The question is which biaxial strain in the (001) plane brings the strain normal to the plane of HfTiW2O8 (P2/m) to 1.6 % within 0.3 %. I calculate this with PBEsol in VASP. The available settings are -2.4, -1.2, +1.2 and +2.4 %, and I have no runs between them.

The run at +2.4 % comes first and gives -3.3 %.

The value so far is too low. Since a crystal that is stretched in a plane usually gets thinner across it, I moved to +1.2 %, which gave -1.6 %.

The last two runs, joined by a straight line, point to about -1.1 %. I take -1.2 % as the nearest setting and obtain 1.6 %.

This falls within the tolerance, so I ended the search.